Finding a crystal with a set refractive index among crystals that contain barium

Among 10 crystals that contain barium, we look for one with a refractive index of 2.20, within 0.02. The refractive index is calculated with PBEsol in VASP for one candidate after another. Below is the band gap of each candidate, taken from earlier calculations.

```
candidate   structure  band gap (eV)
BaMg2P2         P-3m1           1.09
BaSr2Cl6          P-6           4.43
Ba2SO            R-3m           1.91
BaSrTi2O6        I4mm           1.80
Ba2MgWO6        Fm-3m           2.87
BaSrTe2          R-3m           1.46
BaSrZrTiO6      F-43m           2.36
BaSrZr2O6        Amm2           3.21
Ba2LuSbO6       Fm-3m           3.49
KBaNbPbO6       F-43m           1.42
```

Among crystals that contain barium, a larger band gap has mostly gone together with a lower refractive index in earlier results, and this guides our choice.

Starting with BaSr2Cl6, we obtain 1.85. We fall short of the target, so the next candidate is BaSrZr2O6, with a smaller band gap of 3.21 eV. Its result is 2.19. This value is within the tolerance, so this crystal is the one we wanted.